Which of 11 crystals of space group P1 has a volume per atom of 12.58 Å³, within 0.70 Å³? We answer this by calculating the volume per atom of one candidate after another with PBEsol in VASP.

The mean atomic mass of each candidate is already known and is listed below.

| candidate | mean atomic mass (u) |
|---|---|
| B3PC6N2 | 13.62 |
| CdCu2SnSe2S2 | 72.53 |
| GaInP2N4O2 | 33.45 |
| Ta3NbO10 | 56.84 |
| Cd2GeSnAsP3 | 73.00 |
| CdAg2HgAs2S6 | 72.58 |
| HfTi3Se8 | 79.49 |
| HfSiGeO6 | 41.69 |
| GePbBi2Te5 | 148.42 |
| MgZnCd2Te3Se | 97.03 |
| Si2SnS3O3 | 35.45 |

The choice of candidates follows a trend from earlier results for crystals of space group P1: a higher mean atomic mass mostly comes with a larger volume per atom.

Si2SnS3O3 is calculated first and gives a volume per atom of 18.83 Å³. To lower the result, we select B3PC6N2, with a lower mean atomic mass of 13.62 u. Its value is 6.61 Å³. Drawing a straight line through the last two points gives a mean atomic mass of about 24.28 u for the target. GaInP2N4O2, with 33.45 u, is the nearest of those left and gives 12.47 Å³. This matches the target of 12.58 Å³, so the search ends with this crystal.